The Drude plasma energy of elemental crystals: a screening

Which of 13 elemental crystals has a Drude plasma energy of 3.9 eV, within 0.2 eV? We calculate the Drude plasma energy with PBE in Quantum ESPRESSO, one candidate at a time.

For each candidate, the Fermi velocity is already known from earlier calculations:

<table>
<tr><th>candidate</th><th>mean Fermi velocity (×10⁵ m/s)</th></tr>
<tr><td>Sc (hcp)</td><td>2.3</td></tr>
<tr><td>Tc (fcc)</td><td>6.7</td></tr>
<tr><td>Si (I4_1/amd)</td><td>12.7</td></tr>
<tr><td>Au (bcc)</td><td>13.7</td></tr>
<tr><td>La (bcc)</td><td>2.8</td></tr>
<tr><td>Mo (bcc)</td><td>7.8</td></tr>
<tr><td>In (I4/mmm)</td><td>14.4</td></tr>
<tr><td>Nb (bcc)</td><td>5.5</td></tr>
<tr><td>Ru (fcc)</td><td>6.6</td></tr>
<tr><td>Co (bcc)</td><td>3.2</td></tr>
<tr><td>Zr (bcc)</td><td>4.1</td></tr>
<tr><td>Au (fcc)</td><td>13.3</td></tr>
<tr><td>Ti (fcc)</td><td>3.4</td></tr>
</table>

Earlier results for elemental crystals show that those with a higher Fermi velocity mostly have a higher Drude plasma energy, and this guides the choice of the next candidate.

1. The search starts with Au (fcc), whose Drude plasma energy comes out as 8.8 eV.
2. A lower Fermi velocity should bring the value down, so we try Ti (3.4 ×10⁵ m/s) and find 5.7 eV.
3. This is too high, so the next candidate has a lower Fermi velocity: Sc, with 2.3 ×10⁵ m/s. It gives 3.8 eV.

That matches the target of 3.9 eV, and the search stops after three runs.